At what biaxial strain in its plane is the ionisation energy of ZrHfSe2S2 (single layer) 5.742 eV, to within 0.010 eV? We find out with PBE calculations in VASP 6.6.1. Runs are possible only at -1.5, -0.75, 0, +0.75 and +1.5 %.

We start at -0.75 % and get 5.779 eV.
The value is too high. To learn which way it moves, we run at -1.5 % as well and obtain 5.706 eV.
No setting reaches 5.742 eV within the tolerance. -1.5 % and -0.75 % are neighbours, and their results bracket the target, but neither lies within the tolerance. The closest is -1.5 %, with 5.706 eV. A straight line between the two results reaches 5.742 eV at about -1.13 %.